The question for TaVN2 (P-6) is at which share of V replaced by Nb its density reaches 10.57 g/cm³, within 0.04 g/cm³. I am answering it with MACE-MPA-0 calculations in MACE. For this question I am limited to the settings 0, 33.3, 66.7 and 100 %, and I cannot place runs between them.

My first calculation was at 0 %. The result is 10.30 g/cm³. First run: extreme setting, value too low. Remaining settings lie on one side. Run at 33.3 % gives 10.59 g/cm³. This meets the target within the tolerance, so I concluded the search after two runs.